## Pressure as a control on the lattice parameter b of InI (Cmcm)

We ask at which pressure the lattice parameter b of InI (Cmcm) reaches 12.5155 Å, within 0.0400 Å, and answer this with r2SCAN calculations in GPAW. No settings other than 0, 1.5, 3 and 6 GPa were considered in the runs.

Starting at 0 GPa, the result is 12.8324 Å. The current value is too high, and the physics offers a clear guide here: pressure usually shortens the lattice parameters. Following this, the search turns to 1.5 GPa, where the value is 12.4955 Å.

With the result now inside the tolerance, the search ends. It required two runs in all. Interpolated between the runs, the setting for exactly 12.5155 Å is about 1.41 GPa.